Target for Ni3PtSi4 (Pm): a transverse strain of 0.57 %, within 0.08 %. I vary the strain along [001] under uniaxial stress and calculate each setting with PET-OMAD-S in UPET 0.3.1. My calculations are restricted to -2.4, -1.2, +1.2 and +2.4 %, so the answer has to come from those runs.

At −2.4 % the first run gives 0.80 %. The value so far is too high. Since a crystal that is stretched in one direction usually shrinks across it, I moved to −1.2 %, which gives 0.40 %. Neither −2.4 % nor −1.2 % gets within the tolerance of the target, although 0.57 % lies between their results and no setting lies between them. I record −1.2 % as closest, at 0.40 %. By linear interpolation, 0.57 % would be reached at about −1.7 %.